### Picking a candidate from crystals of space group Fm-3m by formation energy

Among 8 crystals of space group Fm-3m, we want one whose formation energy is -1.063 eV/atom, within 0.100 eV/atom. The formation energy is calculated for each candidate in turn, with r2SCAN in VASP.

Here is the mean nearest-neighbour distance of each candidate, taken from earlier calculations:

```
candidate  mean nearest-neighbour distance (Å)
Ba2ZnWS6                                2.5960
BiF3                                    2.4721
MnNi6Sn                                 2.5676
VMo3                                    2.6938
Sr2TiRuO6                               2.1168
Pd7W                                    2.7638
Sr2LaTiO6                               2.1908
Ba2NiWO6                                2.1368
```

The choice is guided by earlier results for crystals of space group Fm-3m, where a larger mean nearest-neighbour distance usually came with a higher formation energy. We start with Sr2LaTiO6. Its formation energy is -3.045 eV/atom. That is too low, so we move to a crystal with a larger mean nearest-neighbour distance: MnNi6Sn, at 2.5676 Å. It gives -0.139 eV/atom. Linear estimate from the last two results: a mean nearest-neighbour distance of about 2.4478 Å. Among the candidates left, BiF3 is closest (2.4721 Å) and gives -2.413 eV/atom. Closing note on this search. The results so far, read together with the guiding rule, put the mean nearest-neighbour distance of the wanted crystal between 2.4721 Å and 2.5676 Å. Among the candidates not yet tried, none has a mean nearest-neighbour distance in that range. Nearest so far: -0.139 eV/atom, for MnNi6Sn.